## Selecting among crystals that contain iridium by density of states near the Fermi level

The search covers 14 crystals that contain iridium and stops at one whose density of states near the Fermi level is 0.84 states/eV per atom, within 0.04 states/eV per atom. Calculations use revTPSS in VASP 6.6.1, one candidate per run. The table below collects the mean nearest-neighbour distance of all candidates, as obtained in earlier calculations.

\begin{tabular}{lr}
\hline
candidate & mean nearest-neighbour distance (Å) \\
\hline
AgIrW2 (Pmm2) & 2.75 \\
Al2RhIr (P4/mmm) & 2.58 \\
AlIr (CsCl type) & 2.59 \\
PtIr (R-3m) & 2.73 \\
PtIrW2 (Pmm2) & 2.72 \\
LaIr5 (P6/mmm) & 2.71 \\
IrRu4W (Amm2) & 2.65 \\
Pt2Ir2SiGe3 (Pm) & 2.45 \\
LaIr3Si2 (P6/mmm) & 2.57 \\
PtIr (CsCl type) & 2.68 \\
LiIr (WC type) & 2.64 \\
IrRu (P4/nmm) & 2.68 \\
AlGaIr2 (P4/mmm) & 2.60 \\
Al6CuIr (P-6m2) & 2.48 \\
\hline
\end{tabular}

In crystals that contain iridium, the density of states near the Fermi level is mostly higher when the mean nearest-neighbour distance is larger, as earlier results show. The search uses this trend to pick candidates. The search starts with AlGaIr2, which gives 0.36 states/eV per atom. Since the value is below the target, a crystal with a larger mean nearest-neighbour distance is chosen next. This is LaIr5, at 2.71 Å, and it gives 1.28 states/eV per atom. Linear estimate from the last two results: a mean nearest-neighbour distance of about 2.66 Å. Nearest candidate left: IrRu4W, with 2.65 Å, giving 0.82 states/eV per atom. The result is close enough to the target, and the search stops at this crystal.